Finding the biaxial strain in the (001) plane that gives HfO2 (P4_2/nmc) a target density

We want to find the biaxial strain in the (001) plane at which HfO2 (P4_2/nmc) has a density of 10.82 g/cm³, give or take 0.01 g/cm³. The runs use PET-MAD-S 1.6+D3(BJ) in UPET. Only the following settings are available for runs: -1.5, -1, -0.5 and 0 %.

Our first setting is −0.5 %, which gives 10.65 g/cm³.

We know that stretching a crystal usually lowers its density. With the current value too low, the workflow steps to −1 % and obtains 10.74 g/cm³.

A linear estimate from the last two runs suggests −1.44 %. The nearest setting on offer is −1.5 %, and it gives 10.82 g/cm³.

That is close enough to 10.82 g/cm³, and the search ends after three runs.

Every run so far appears in the table below, in the order in which it was made.

\begin{tabular}{lr}
\hline
strain (\%) & density (g/cm³) \\
\hline
-0.5 & 10.65 \\
-1 & 10.74 \\
-1.5 & 10.82 \\
\hline
\end{tabular}